# Screening crystals of two elements by minimum direct gap

Question: which of 13 crystals of two elements has a minimum direct gap of 5.79 eV, within 0.20 eV? We calculate the minimum direct gap one candidate at a time, using PW91 in VASP. Before these calculations, all structures had been relaxed with PBEsol. We list the mean atomic mass of each candidate, which is already known.

| candidate | structure | mean atomic mass (u) |
|---|---|---|
| Nb2O5 | Cmmm | 38 |
| SiO2 | P4_12_12 | 20 |
| AlCl2 | Pnna | 33 |
| ZnTe | zinc blende | 96 |
| Si3Ge | R3m | 39 |
| SiC | wurtzite | 20 |
| Ta2O5 | Cmmm | 63 |
| Si5Ge3 | P3m1 | 45 |
| MgS | rock salt | 28 |
| SiO2 | C2/c | 20 |
| Al2S3 | R-3c | 30 |
| SiO2 | P3_121 | 20 |
| NaS | P6_3/mmc | 28 |

Among crystals of two elements, a higher mean atomic mass mostly goes with a smaller minimum direct gap. This comes from earlier results. It helps us pick the next candidate.

Candidate 1 is Si3Ge. It gives 1.12 eV.

Since the value is too low, we look for a lower mean atomic mass. SiO2 (P4_12_12) has 20 u. It gives 5.67 eV.

The result is close enough to the target. So this crystal is the one we wanted.